The question is which of 12 crystals of two elements has a shortest interatomic distance of 2.558 Å, within 0.040 Å. The shortest interatomic distance is calculated for one candidate at a time with PBEsol in the unnamed plane-wave code.

Known values of the mean atomic mass for the candidates are as follows.

| candidate | mean atomic mass (u) |
|---|---|
| PbI2 (2H-MoS2 type) | 153.67 |
| HfO2 (rutile) | 70.16 |
| GaAs (Pm-3n) | 72.32 |
| ZnS (P4_2/mnm) | 48.72 |
| Nb4N3 (I4/mmm) | 59.09 |
| Nb3Sn (Pm-3n) | 99.36 |
| TiOs (CsCl type) | 119.05 |
| TlCl (NiAs type) | 119.91 |
| Mn4N (Pm-3m) | 46.75 |
| BeS (rock salt) | 20.54 |
| CuI (wurtzite) | 95.22 |
| HfV2 (cubic Laves) | 93.46 |

The selection relies on a trend found earlier for crystals of two elements: a higher mean atomic mass mostly accompanies a larger shortest interatomic distance. The first candidate is TlCl, whose shortest interatomic distance comes out as 3.167 Å. This is too high, so a crystal with a lower mean atomic mass is taken next: Nb4N3, with a mean atomic mass of 59.09 u. It gives 2.146 Å. Joining the two most recent results by a straight line indicates a mean atomic mass of about 83.63 u. Among those left, HfV2 (93.46 u) lies nearest and gives 2.552 Å. With this result the search among the crystals is complete, after three runs.